Choice of pressure for a target mean nearest-neighbour distance in AlN (wurtzite)

For AlN (wurtzite) I look for the pressure that brings the mean nearest-neighbour distance to 1.885 Å within 0.001 Å. The runs are PBEsol calculations done in Quantum ESPRESSO. Calculations can be done at 0, 2, 4 and 8 GPa and at no other settings.

A first calculation at 0 GPa yields 1.891 Å. I next try 2 GPa, because the current value is too high and pressure usually brings the atoms closer together. The run gives 1.885 Å. The result falls inside the tolerance, and I stop the search at this point.